Question: at which biaxial strain in its plane does the ionisation energy of W3MoSe8 (single layer) reach 5.431 eV, within 0.006 eV? The answer is obtained from HSE06@PBE calculations in GPAW 26.7.0. Lattice parameters and atomic positions come from an earlier relaxation with r2SCAN. Calculations are available only at 0, +1, +2 and +3 %.

Run 1: 0 %, result 5.312 eV. The value from the first run, taken at the outermost setting, was too low. This left one side of the range open, and +2 % was tried next, with the result 5.394 eV. A straight line through the last two runs reaches the target at about +2.9 %. The nearest available setting is +3 %, which gives 5.430 eV. This meets the target within the tolerance. No further runs were made.